### Tuning the density of GeSn (zinc blende) by biaxial strain in the (110) plane

Target: a density of 5.39 g/cm³ for GeSn (zinc blende), to within 0.01 g/cm³. Variable: biaxial strain in the (110) plane. Calculations: PBE, ABINIT 10.8.3. Calculations are available only at -1.5, -1, -0.5 and 0 %.

Starting at 0 %, the value obtained is 5.28 g/cm³. It is known that stretching a crystal usually lowers its density. As the value so far is too low, the search continued with -1 %. The result was 5.35 g/cm³.

The straight line through the previous two results meets the target at roughly -1.57 %, so the next run is at -1.5 %, the closest setting available. It gives 5.39 g/cm³. The deviation from the target 5.39 g/cm³ is within the tolerance, so the search stops here.